The task is to find the strain along [010] under uniaxial stress at which VMnSi2 (P2_1) has a density of 5.45 g/cm³, within 0.01 g/cm³. Calculations with MACE-MPA-0 in MACE provide the answer. You can run the calculation only at -3.6, -2.4, -1.2 and 0 %.

You start at 0 % and obtain 5.38 g/cm³. The current value is too low. From physics we know that stretching a crystal usually lowers its density, so -1.2 % is the sensible next choice. It yields 5.41 g/cm³. A straight line through the two latest points meets the target at roughly -2.8 %. At -2.4 %, the nearest setting, the result is 5.45 g/cm³. This lies within the tolerance, so the search stops.

The table below lists every run described above, in the order in which they were made.

```
strain (%)  density (g/cm³)
0                      5.38
-1.2                   5.41
-2.4                   5.45
```